We want to find the biaxial strain in the (001) plane at which CdP2 (Pna2_1) has a density of 4.23 g/cm³, allowing 0.01 g/cm³ either way. Each run is a calculation with r2SCAN in the unnamed plane-wave code. Runs are available at -2.4, -1.2, 0, +1.2 and +2.4 % and at no other settings.

Starting at +2.4 %, the calculation returns 4.03 g/cm³. Our current value is too low. Because stretching a crystal usually lowers its density, the next run uses 0 %, and the result is 4.13 g/cm³. Drawing a straight line through the last two results, we expect the target near -2.4 %. We run at -2.4 %, the closest setting we can use, and get 4.23 g/cm³. That result is close enough to 4.23 g/cm³, and we can stop.